The pressure is varied until the c-axis product of resistivity and mean free path of HfTe2 (CdI2 type), calculated with PBE+D3(BJ) in GPAW, lies within 2.000 ×10⁻¹⁶ Ω m² of 63.614 ×10⁻¹⁶ Ω m². The choice is limited to 0, 2, 4, 6 and 8 GPa, since runs are possible only there.

A first run at 0 GPa yields 78.161 ×10⁻¹⁶ Ω m².

At the first setting, which lies at one end of those available, the value is too high. It follows that the next candidate is 2 GPa. This run gives 64.160 ×10⁻¹⁶ Ω m². The search therefore ends, since the result is within the tolerance.